Calculations in UPET with PET-OMat-S give the minimum optical phonon frequency of one candidate at a time. The search covers 9 crystals of space group Pm. The target is 84.2 cm⁻¹, within 2.0 cm⁻¹. Below is the bulk modulus of each candidate, taken from earlier calculations.

| candidate | bulk modulus (GPa) |
|---|---|
| ZrHf3Si3Ge | 141.12 |
| Pd3PtSi4 | 150.49 |
| Ta2PtWSi4 | 194.63 |
| Zn5HgTe6 | 40.69 |
| Fe2CoPtB4 | 263.14 |
| HfNiRu2Si4 | 160.04 |
| Ir4Si3Ge | 197.50 |
| Fe3Ni5PdPt3 | 149.72 |
| CoIr | 209.98 |

A rule from earlier results applies to crystals of space group Pm. Those with a higher bulk modulus mostly have a higher minimum optical phonon frequency. So the bulk modulus guides the choice.

1. The first candidate is Fe2CoPtB4. Its minimum optical phonon frequency comes out at 126.2 cm⁻¹.
2. Too high. We move to a lower bulk modulus and pick HfNiRu2Si4 (160.04 GPa). The result is 80.1 cm⁻¹.
3. Below target, so the search turns to a higher bulk modulus. Ta2PtWSi4 has 194.63 GPa and gives 60.5 cm⁻¹.
4. For Ta2PtWSi4, the value went the wrong way. So bulk modulus alone does not decide the result. We continue. Since the value is below the target, I choose CoIr, whose bulk modulus is higher at 209.98 GPa. Its result is 84.4 cm⁻¹.

The result matches 84.2 cm⁻¹ within the tolerance. The search among the crystals stops here.